Our task is to find, among 11 crystals of space group P-6m2 that contain bromine, a crystal whose formation energy equals -2.2580 eV/atom within 0.0800 eV/atom. Calculations with r2SCAN in VASP are carried out for one candidate at a time.

Earlier work has established the volume per atom of all candidates. The values are as follows.

```
candidate   volume per atom (Å³)
Sr2IBr3                     49.2
Sn2SbBr                     32.1
Mg2PBr                      24.3
KSn2AsBr2                   31.2
Zn2PBr                      21.9
Cd2AsBr                     25.4
Sr2IBrCl2                   44.3
Cs2V2I3Br3                  37.4
Na2BrN                      20.4
Ca2PBr                      31.7
Na3BrCl2                    23.4
```

Earlier results for crystals of space group P-6m2 that contain bromine show that those with a larger volume per atom mostly have a lower formation energy. This guides the choice of the next candidate.

The first calculation, for KSn2AsBr2, yields a formation energy of -0.8308 eV/atom. The result exceeds the target. We therefore turn to Sr2IBr3, whose volume per atom is larger at 49.2 Å³, and obtain -2.2220 eV/atom. The value is within the tolerance of the target, and this crystal is the one sought.